## Searching among crystals that contain hafnium for a given volume per atom

With SevenNet-0 in SevenNet, the volume per atom of 9 crystals that contain hafnium is calculated in turn to find one within 0.3 Å³ of 13.3 Å³.

For all candidates the mean atomic mass is known beforehand:

```
candidate          mean atomic mass (u)
SrCaHf2O6 (Amm2)                   58.1
ZrHfW2C4 (C2/m)                    85.7
Sr3HfTi2O9 (Cmmm)                  45.4
ZrHfTiNi3Sn3 (Cm)                  94.4
HfSi2SnO8 (Immm)                   40.1
HfSn3S8 (P-4m2)                    65.9
BaHf2SnO6 (Pmm2)                   70.9
Zr2HfTiO8 (P-4m2)                  44.7
HfSiGePbO8 (P-1)                   51.2
```

Among crystals that contain hafnium, a higher mean atomic mass mostly goes with a larger volume per atom, according to earlier results. The search uses this.

The first result, for HfSiGePbO8, is 11.1 Å³. That is too low, so a crystal with a higher mean atomic mass comes next: SrCaHf2O6, with 58.1 u. It gives 13.2 Å³. Being close enough to 13.3 Å³, this crystal ends the search.